Which strain along [010] under uniaxial stress yields the wanted transverse strain in Ta2Nb4AsP5 (Cm)

The goal is the strain along [010] under uniaxial stress at which Ta2Nb4AsP5 (Cm) has a transverse strain of −0.34 %, to within 0.06 %. Each run uses PET-MAD-S 1.6 in UPET 0.3.1. Runs are possible only at -2, -1, +1 and +2 %.

The first run, at −2 %, gives 0.63 %. So far the result is too high. We know that a crystal that is stretched in one direction usually shrinks across it. That points to −1 %, which gives 0.32 %. Assuming a straight line through the last two runs, the target falls at about +1.1 %. The nearest setting, +1 %, gives −0.30 %. That is within the tolerance, so no further run is needed. Total: three runs.

The runs, in the order they were carried out, are collected here.

| strain (%) | transverse strain (%) |
|---|---|
| −2 | 0.63 |
| −1 | 0.32 |
| 1 | −0.30 |